Which of 8 crystals of space group P-3m1 that contain rhodium has a linear thermal expansion coefficient at 300 K of 9.6 ×10⁻⁶/K, within 0.1 ×10⁻⁶/K? Each candidate is calculated in turn. The calculations use PET-OMAD-S in UPET.

Earlier calculations give the shear modulus of each candidate. The table lists them.

```
candidate  shear modulus (GPa)
BeAl2Rh3                 99.71
Al3RhRu2                108.92
RhRu                    160.74
Sc3Au2Rh                 42.03
Al3Rh2Ru                111.72
Be2AlRh3                 98.66
Sc3AuRh2                 34.99
Al3Co2Rh                 98.53
```

Earlier results for crystals of space group P-3m1 that contain rhodium show a trend. Those with a higher shear modulus mostly have a smaller linear thermal expansion coefficient at 300 K. This guides the choice. The rule applies only to crystals of space group P-3m1 that contain rhodium. First candidate: Sc3Au2Rh. The calculation gives 11.8 ×10⁻⁶/K. That is too high. The next candidate has a higher shear modulus. It is Al3Co2Rh, with a shear modulus of 98.53 GPa. It gives 9.6 ×10⁻⁶/K. It matches the target of 9.6 ×10⁻⁶/K. The search stops after two runs.